The task was to identify which of 11 crystals that contain tin has a formation energy of -0.1609 eV/atom within 0.0300 eV/atom. The formation energy was computed successively for individual candidates with PET-OMAD-S in UPET.

Values of the mean nearest-neighbour distance from earlier calculations are collected for all candidates in the following table.

| candidate | mean nearest-neighbour distance (Å) |
|---|---|
| Cs2SnPbBr3Cl3 (Cmmm) | 3.04 |
| Cu5AuSn6 (P-3m1) | 2.60 |
| Si5Sn3 (R3m) | 2.45 |
| SrSn3Te4 (Pm-3m) | 3.19 |
| GeSn2P4 (P2_1/m) | 2.42 |
| CaSc2Sn2 (P4mm) | 2.89 |
| GaAgSnS4 (I-4) | 2.34 |
| LaSn3 (Cu3Au type) | 3.35 |
| ZnSnN2 (Pm) | 2.02 |
| CaSnPN (R3m) | 2.47 |
| Pd2PtSnTe4 (Pm) | 2.66 |

For crystals that contain tin, earlier results indicate that the formation energy is mostly lower where the mean nearest-neighbour distance is larger. The search made use of this relation. For SrSn3Te4, the first candidate, the calculation yields -0.6369 eV/atom. Since the result is too low, Pd2PtSnTe4, whose mean nearest-neighbour distance is smaller at 2.66 Å, was calculated next, giving -0.2463 eV/atom. A straight line through the two most recent results meets the target at a mean nearest-neighbour distance near 2.54 Å. The nearest remaining candidate, Cu5AuSn6 with 2.60 Å, gives -0.0919 eV/atom. With the target set at -0.1609 eV/atom, the search did not yield a matching crystal. The rule applied throughout, together with the results obtained, constrains the mean nearest-neighbour distance of the wanted crystal to lie between 2.60 Å and 2.66 Å. None of the candidates not yet examined falls in this window, and the best approximation remains Cu5AuSn6, with -0.0919 eV/atom.